The question: which of 9 crystals of space group P4mm that contain nitrogen has a maximum zone-centre phonon frequency without LO shift of 1025.53 cm⁻¹, within 9.00 cm⁻¹? The maximum zone-centre phonon frequency without LO shift is calculated with MACE-MPA-0 in MACE, one candidate at a time.

We already know the mean atomic mass of every candidate. It is listed below:

| candidate | mean atomic mass (u) |
|---|---|
| YSc2InN4 | 43.7 |
| Zr2HfTaN4 | 74.7 |
| YSc4BN6 | 30.3 |
| YSc2GaN4 | 38.1 |
| Ta3W3N4 | 115.0 |
| YSc2AlN4 | 32.7 |
| ZrRu2MoN2 | 69.6 |
| Ta4BrN | 136.3 |
| ZrTi2TaN4 | 53.0 |

The trend holds within crystals of space group P4mm that contain nitrogen. Earlier results link a higher mean atomic mass to a lower maximum zone-centre phonon frequency without LO shift in most cases. So the mean atomic mass guides the choice.

The first candidate is YSc2InN4. Its maximum zone-centre phonon frequency without LO shift comes out as 592.45 cm⁻¹.

Too low. The next choice is YSc4BN6, whose mean atomic mass is lower, at 30.3 u. Its result is 1019.91 cm⁻¹.

That crystal meets the target of 1025.53 cm⁻¹. The search ends after two runs.